Biaxial strain in the (001) plane and the mean nearest-neighbour distance of AlNi2As (Pmn2_1)

At which biaxial strain in the (001) plane does the mean nearest-neighbour distance of AlNi2As (Pmn2_1) reach 2.377 Å, within 0.001 Å? PBE calculations in VASP 6.6.1 answer this. The answer is limited to the computed settings, which are -0.8, 0, +0.8 and +1.6 %.

Starting at 0 %, the run gives 2.370 Å. The current result is too low, and stretching a crystal usually moves its atoms apart. The search therefore moves to +1.6 %. This gives 2.383 Å. The last two results, joined by a straight line, point to about +0.86 %. At +0.8 %, the nearest setting, the result is 2.377 Å. With this run the target of 2.377 Å is reached within the tolerance, after three runs in all.

The table below gives every run in the order it was made.

```
strain (%)  mean nearest-neighbour distance (Å)
0                                         2.370
1.6                                       2.383
0.8                                       2.377
```